Among 17 crystals that contain scandium, we look for one with a Debye temperature of 626 K, to within 20 K. Candidates are calculated one after another with PBEsol in Quantum ESPRESSO.

Earlier calculations give the volume per atom of each candidate:

```
candidate              volume per atom (Å³)
ScSbO4 (Cmmm)                        11.908
NaScF4 (R-3m)                        12.140
ScAlN2 (R-3m)                         9.739
Sc2NiPd (Heusler)                    16.374
ScAuSn (half-Heusler)                21.993
ScGa2InO6 (P3m1)                     11.508
Sc3InB (Pm-3m)                       19.904
ScSe (rock salt)                     19.602
ScAlCu2O4 (P-3m1)                    11.210
ScNiSb (half-Heusler)                18.268
MgScSe2I (I-4m2)                     28.881
ScHfCo4Si4 (Cmmm)                    13.059
ScAl2InN4 (I-4)                      12.446
YSc2InN4 (I-4m2)                     12.334
ScAlIn2N4 (R3m)                      11.120
ScBSe3 (R-3c)                        21.735
ScRh3 (Cu3Au type)                   14.512
```

The choice of candidate rests on a trend from earlier results for crystals that contain scandium. Those with a larger volume per atom mostly show a lower Debye temperature.

The calculation for ScBSe3, the first candidate, gives 301 K. This is too low, so the next candidate has a smaller volume per atom: NaScF4, at 12.140 Å³. It gives 462 K. Too low, so we move to a smaller volume per atom. For ScAlIn2N4, with 11.120 Å³, the result is 625 K. That meets the tolerance. The search ends here after three runs.